The goal is the strain along [0001] under uniaxial stress at which HfN (NiAs type) has a transverse strain of -0.25 %, to within 0.03 %. Each run uses PET-MAD-S 1.6 in UPET. Runs are possible only at -1.6, -0.8, +0.8 and +1.6 %.

We start at -0.8 % and get 0.13 %. The result is too high, and a crystal that is stretched in one direction usually shrinks across it. So +0.8 % is the next setting. It yields -0.14 %. A straight line through the last two runs reaches the target near +1.45 %. The nearest available setting is +1.6 %, which gives -0.25 %. The target is -0.25 %, and this result lies within the tolerance. We stop here.